The goal is a mean nearest-neighbour distance of 2.5654 Å, with a tolerance of 0.0100 Å, among 12 crystals that contain zirconium. We work through them one by one with PBE+D3(BJ) calculations in VASP 6.6.1.

Here's the mean atomic mass of each candidate, known before we start.

```
candidate   structure  mean atomic mass (u)
ZrHfSeS3           Pm                  74.1
ZrTiSn2S8          P2                  52.7
ZrTiSn2Te8       P2/m                 116.4
ZrHf2Se2S4       C2/m                  81.6
ZrPt3Se8         C2/m                 109.0
ZrV2H2O6        P-3m1                  26.5
ZrSn4TeSe9       P3m1                  93.6
ZrMoS4          P-6m2                  52.6
ZrHf3Se7S          Cm                 101.0
ZrHf2Se4S2         Cm                  92.0
ZrBr2Cl2           P2                  64.4
Zr2Te3Se         P3m1                 107.4
```

We can lean on what is known for crystals that contain zirconium. There, those with a higher mean atomic mass have mostly shown a larger mean nearest-neighbour distance, and this guides the choice.

The first candidate is ZrTiSn2Te8, which gives 2.8477 Å.

Since that's too high, we look for a lower mean atomic mass. For ZrHf2Se4S2 the mean atomic mass is 92.0 u, and the result is 2.5937 Å.

Too high. We go to a lower mean atomic mass and take ZrHf2Se2S4, whose mean atomic mass is 81.6 u. That gives 2.5634 Å.

Since the result is within the tolerance of the target value, this is the crystal we wanted.